### A crystal with a prescribed density from among crystals that contain silicon

The question here is which of 12 crystals that contain silicon has a density of 4.3 g/cm³, to within 0.1 g/cm³. I calculated the density of the candidates one after another with PW91, using SIESTA. For all candidates the mean atomic mass is available beforehand. I list it in the following table.

```
candidate,structure,mean atomic mass (u)
SiC,wurtzite,20
Ni2SiGe,Pmn2_1,55
Si2GeO6,C2,25
SiSn2Pb5,R3m,163
Ni4Si3Ge,Pm,49
Ca2TiSiO6,Fm-3m,25
CoNi2PtSi4,Pm,60
Mn3Si,Cu3Au type,48
Si2GeSnO8,C2,31
SiSn,P3m1,73
Zr2SiGeO8,I-4,34
TiVSi4,F222,35
```

For crystals that contain silicon, previous results indicate that the density is mostly higher when the mean atomic mass is higher. This guided my selection.

1. The search opened with Si2GeO6, which yielded 3.2 g/cm³.
2. With the result too low, I selected Mn3Si, which has a higher mean atomic mass of 48 u. It yielded 6.9 g/cm³.
3. Drawing a straight line through the two most recent points, I expect the target at a mean atomic mass of roughly 32 u. I therefore calculated Si2GeSnO8, whose mean atomic mass of 31 u is the closest left, and obtained 3.5 g/cm³.
4. A straight line through the last two results puts the target at a mean atomic mass of about 35 u. Of the remaining candidates, TiVSi4 comes closest, at 35 u, and it gave 4.3 g/cm³.

This crystal is therefore the one I was looking for.